Among 15 films with (10-10) faces, which one has a surface energy of 1.76 J/m² (within 0.06 J/m²)? We compute candidates singly with MACE-MPA-0+D3(BJ) in MACE 0.3.16. For each candidate, the table gives the mean nearest-neighbour distance known from earlier calculations.

| candidate | crystal structure | film | mean nearest-neighbour distance (Å) |
|---|---|---|---|
| GaInO3(10-10) | P6_3/mmc | 5.8 Å | 1.975 |
| YAuO2(10-10) | P6_3/mmc | 9.2 Å | 2.083 |
| ZnO(10-10) | wurtzite | 14.2 Å | 1.953 |
| CsICl2(10-10) | R-3m | 7.2 Å | 2.806 |
| ScAl2Ga3N6(10-10) | P31m | 9.7 Å | 1.884 |
| CdTe(10-10) | wurtzite | 16.2 Å | 2.808 |
| In6SbAs2P3(10-10) | P31m | 12.8 Å | 2.577 |
| AlInCu2O4(10-10) | P-3m1 | 10.6 Å | 1.895 |
| CdO(10-10) | wurtzite | 12.6 Å | 2.171 |
| ZnTe(10-10) | wurtzite | 11.1 Å | 2.611 |
| MgZnCdTe3(10-10) | P6_3mc | 3.9 Å | 2.686 |
| Sn3N4(10-10) | P6_3/m | 7.6 Å | 2.030 |
| AlIn5N6(10-10) | P31m | 10.4 Å | 2.038 |
| GaN(10-10) | wurtzite | 5.5 Å | 1.853 |
| BaNaP(10-10) | P-62m | 6.8 Å | 2.971 |

To choose candidates, we use a trend from earlier results: among films with (10-10) faces, a larger mean nearest-neighbour distance mostly comes with a lower surface energy.

ZnTe(10-10) comes first. Its surface energy is 0.37 J/m². The result falls short of the target. Next comes GaN(10-10), whose mean nearest-neighbour distance is smaller at 1.853 Å, and it yields 1.78 J/m². That matches the target 1.76 J/m² within the tolerance, and the search stops at this crystal after two runs.